We seek the strain along [001] under uniaxial stress at which Si3Ge4Sn (P-4m2) has a uniaxial stress of 1.776 GPa, to within 0.200 GPa. The answer comes from r2SCAN calculations run in the unnamed code. The accessible settings are limited to -1.6, -0.8, +0.8 and +1.6 %.

The initial run is made at +0.8 % and gives 0.852 GPa. The value so far is too low. It is known that more stretching needs more tensile stress. The next run therefore uses +1.6 %, which gives 1.717 GPa. The target of 1.776 GPa is thus met within the tolerance. The search ends after two runs.